Selecting from crystals that contain molybdenum by formation energy

The search covers 12 crystals that contain molybdenum and looks for a formation energy of -0.40 eV/atom ± 0.03 eV/atom. Each candidate gets its own r2SCAN+rVV10 calculation in the unnamed plane-wave code.

Each candidate already has a calculated mean nearest-neighbour distance. The values are these:

| candidate | structure | mean nearest-neighbour distance (Å) |
|---|---|---|
| Ni6MoSi6 | P6/mmm | 2.3530 |
| WMo2Te2Se2S2 | P3m1 | 2.5543 |
| HfNbMo2N4 | P3m1 | 2.1653 |
| VNi4Mo | Pmmn | 2.4990 |
| WMo2O9 | Cmmm | 1.8947 |
| Ti3W2MoSe12 | P-62m | 2.5436 |
| Mo2Te3S | Cm | 2.5631 |
| Mo4TeS7 | Cm | 2.4283 |
| WMo3Te8 | P-6m2 | 2.7212 |
| NbMoSeS3 | Pm | 2.4412 |
| Mo2Te3Se | P3m1 | 2.6608 |
| AlRh2Mo | P4/mmm | 2.5974 |

The choice follows a trend seen in earlier results for crystals that contain molybdenum. Those with a larger mean nearest-neighbour distance mostly have a higher formation energy.

The search begins with Ni6MoSi6, whose formation energy is -0.47 eV/atom.

Since the value is too low, we choose Mo4TeS7, whose mean nearest-neighbour distance is larger at 2.4283 Å. Its result is -0.96 eV/atom.

Against the rule of thumb, Mo4TeS7 lands further from the target. The mean nearest-neighbour distance is clearly not the only factor. Since the value is too low, we choose WMo3Te8, whose mean nearest-neighbour distance is larger at 2.7212 Å. Its result is -0.25 eV/atom.

A straight line through the last two results puts the target at a mean nearest-neighbour distance of about 2.6593 Å. Of the remaining candidates, Mo2Te3Se comes closest (2.6608 Å) and gives -0.40 eV/atom.

That is within the tolerance, so this crystal is the one sought. The search stops here.